Calculations with PBEsol in the unnamed code locate the biaxial strain in the (001) plane that brings the density of SrCaTi2O6 (I-42m) to 4.88 g/cm³, within 0.01 g/cm³. Results are available solely for -3.6, -2.4, -1.2 and 0 %.

The search starts at 0 %, with 4.65 g/cm³.

With the current value too low, the search moves to −1.2 %, because stretching a crystal usually lowers its density. This setting gives 4.73 g/cm³.

A linear estimate places the target at about −3.4 %. The run at the nearest setting, −3.6 %, yields 4.87 g/cm³.

The search ends at −3.6 %, where the value of 4.87 g/cm³ meets the target.